Among 10 crystals of space group P3m1, one with a minimum direct gap within 0.1 eV of 5.9 eV is sought. Calculations with LAK in VASP are run for one candidate at a time. For the crystal structures, a prior relaxation with PBEsol was used.

The mean atomic mass is already known for every candidate and is listed below.

\begin{tabular}{lr}
\hline
candidate & mean atomic mass (u) \\
\hline
Cd6TeS5 & 80 \\
LiAg2BrCl2 & 62 \\
Cd4TeSe2S & 96 \\
AlBN2 & 16 \\
MgZn5Te3Se3 & 81 \\
GaInN2 & 53 \\
MgGeN2 & 31 \\
Si7SnC8 & 26 \\
AlGaSbP & 62 \\
Zn3Cd3Se5S & 80 \\
\hline
\end{tabular}

The choice of candidates follows a pattern seen in earlier results for crystals of space group P3m1: a higher mean atomic mass mostly comes with a smaller minimum direct gap.

A first calculation for Cd4TeSe2S yields a minimum direct gap of 0.5 eV. With the result too low, AlBN2 follows, having a lower mean atomic mass of 16 u. It gives 5.9 eV. This crystal is the one that was looked for, found after two runs.